The question is which of 11 crystals of space group R3 has a mean nearest-neighbour distance of 2.469 Å, within 0.020 Å. I calculated the mean nearest-neighbour distance with PET-OMat-S in UPET, one candidate at a time.

These are the candidates, along with their mean atomic mass, which is already known:

| candidate | mean atomic mass (u) |
|---|---|
| In4Ni3Pt | 104 |
| V2CoRuO6 | 36 |
| Mg2WGeO6 | 40 |
| Al5BN6 | 19 |
| YSc3O6 | 32 |
| LaY3O6 | 50 |
| AlGaIn2S6 | 52 |
| YIn3O6 | 53 |
| Os4Si3Ge | 115 |
| SiGe | 50 |
| Co3Ni3Pd | 66 |

For crystals of space group R3, earlier results suggest that those with a higher mean atomic mass mostly have a larger mean nearest-neighbour distance too. That helps narrow down which candidate to try.

The first candidate is V2CoRuO6, and its mean nearest-neighbour distance comes out at 2.005 Å.

That's below the target. Next is In4Ni3Pt, whose mean atomic mass is higher at 104 u, and it gives 2.672 Å.

Too high. Moving to a lower mean atomic mass, the next candidate is Co3Ni3Pd (66 u), which gives 2.465 Å.

This crystal fits 2.469 Å, which means the search is over after three runs.